Which of 14 films that contain barium reaches a band gap of 2.62 eV, within 0.20 eV? We compute candidates one by one using PBE in VASP.

The table lists the mean nearest-neighbour distance of every candidate, taken from earlier calculations.

```
candidate        crystal structure                    film  mean nearest-neighbour distance (Å)
Ba2AlSb(010)                  Amm2                   7.9 Å                               3.1701
Ba2TaBiO6(010)                C2/m                  12.2 Å                               2.1427
BaCd2P2(10-11)               P-3m1                   3.4 Å                               2.7205
BaMn2P2(101)                I4/mmm                  10.9 Å                               2.4510
BaO(110)                 rock salt                  11.9 Å                               2.5680
BaClF(100)                  P4/nmm                   4.4 Å                               2.7227
BaWO4(001)                  I4_1/a                  12.9 Å                               1.9658
BaCa2Si3(100)                    –  8 Å, Ca at the surface                               2.8237
Ba4BiSb(100)                  I4mm                  10.7 Å                               3.5451
BaSrF4(11-20)                 R-3m                   4.3 Å                               2.4553
BaSrMg2(010)                    Cm                   4.1 Å                               3.4270
BaCO3(11-20)                   R3m                  10.8 Å                               1.5888
BaCd2Sb2(11-20)              P-3m1                   7.3 Å                               2.9973
BaNiCuAs2(100)               I-4m2                   6.3 Å                               2.5469
```

The choice follows a trend from earlier results: in films that contain barium, the mean nearest-neighbour distance and band gap mostly move in opposite directions, so a larger mean nearest-neighbour distance points to a smaller band gap.

First candidate: BaSrMg2(010). Its band gap comes out at 0.00 eV. The result lies below the target. Next is BaCa2Si3(100), whose mean nearest-neighbour distance is smaller (2.8237 Å), and it yields 0.00 eV. That is too low, so we move to a crystal with a smaller mean nearest-neighbour distance: BaWO4(001), at 1.9658 Å. It gives 4.48 eV. A straight line through the last two results puts the target at a mean nearest-neighbour distance of about 2.3220 Å. Of the candidates left, BaMn2P2(101) comes nearest (2.4510 Å) and gives 0.00 eV. The linear estimate from the last two results points to a mean nearest-neighbour distance near 2.1672 Å. The closest remaining candidate is Ba2TaBiO6(010), at 2.1427 Å. Result: 2.57 eV. That matches 2.62 eV, and the search ends with this crystal after five runs.